Finding the biaxial strain in the (001) plane that gives NiPtGe2 (Pmc2_1) a target density

The task is to find the biaxial strain in the (001) plane that gives NiPtGe2 (Pmc2_1) a density of 11.064 g/cm³, to within 0.010 g/cm³. The runs use PET-OMat-S in UPET. Calculations are available only at the following settings: -2.4, -1.6, -0.8 and 0 %.

At −1.6 %, the result is 11.000 g/cm³. So far the result is too low. It is known that stretching a crystal usually lowers its density. The search therefore continues with −2.4 % and obtains 11.063 g/cm³. The search is complete, since the result now meets the target of 11.064 g/cm³ within the tolerance. It used two runs.